Here the search runs over 13 crystals with the rock-salt structure that contain phosphorus, seeking a density of 4.81 g/cm³ within 0.20 g/cm³. We compute one candidate at a time, with PBE in VASP 6.6.1.

For each candidate the mean atomic mass is known in advance, as shown in the following table.

| candidate | mean atomic mass (u) |
|---|---|
| TbP | 94.95 |
| PrP | 85.94 |
| InP | 72.90 |
| NbP | 61.94 |
| CrP | 41.48 |
| MoP | 63.46 |
| LaP | 84.94 |
| SnP | 74.84 |
| HoP | 97.95 |
| AlP | 28.98 |
| BP | 20.89 |
| GaP | 50.35 |
| HfP | 104.73 |

For crystals with the rock-salt structure that contain phosphorus, previous results suggest that the density is mostly higher where the mean atomic mass is higher. The choice is guided by this. For the first candidate, PrP, the calculation gives 5.68 g/cm³. To bring the value down, we pick InP, whose mean atomic mass of 72.90 u is lower. This yields 5.70 g/cm³. The result for InP runs against the guide and away from the target, which shows that the mean atomic mass alone does not settle the matter. The search continues. To bring the value down, we pick NbP, whose mean atomic mass of 61.94 u is lower. This yields 6.32 g/cm³. Here the rule of thumb fails, since NbP moves the result away from the target. We bear in mind that the mean atomic mass is not all that counts and continue. To bring the value down, we pick CrP, whose mean atomic mass of 41.48 u is lower. This yields 4.70 g/cm³. Since the result lies within the tolerance, this is the crystal sought and no further candidates need checking.